Which of 11 crystals that contain tin has a band gap of 1.815 eV, within 0.100 eV? The band gap was calculated for one candidate at a time with r2SCAN+rVV10 in VASP. Structural relaxation was carried out beforehand with PBE, and the resulting structures were used without further change.

Each candidate is listed below together with its known mean atomic mass.

```
candidate    structure  mean atomic mass (u)
Zn3TlPt3Sn        Amm2                 138.1
In2Au3SnBi3       P3m1                 174.0
Sn2SeS          P4/mmm                  87.1
Sr2RuSnO6         C2/m                  49.1
Ca2HfSnO6        Fm-3m                  47.3
K2SnBr6          Fm-3m                  75.1
SiGeSn2O8         Cmm2                  38.8
SnO2            P3_221                  50.2
GeSnSe4            I-4                  84.5
Cd2SnF6           Cmmm                  50.8
SrHf2SnO6       P4/mmm                  65.9
```

Within crystals that contain tin, the mean atomic mass and the band gap have mostly moved in opposite directions in earlier results, those with a higher mean atomic mass having a smaller band gap. The next candidate is chosen accordingly. The value obtained for Sn2SeS, the starting candidate, is 0.000 eV. To raise the result, a candidate with a lower mean atomic mass is needed. SiGeSn2O8, at 38.8 u, gives 1.762 eV. Since the value is within the tolerance, this crystal is identified as the one sought, and no further candidates need to be examined.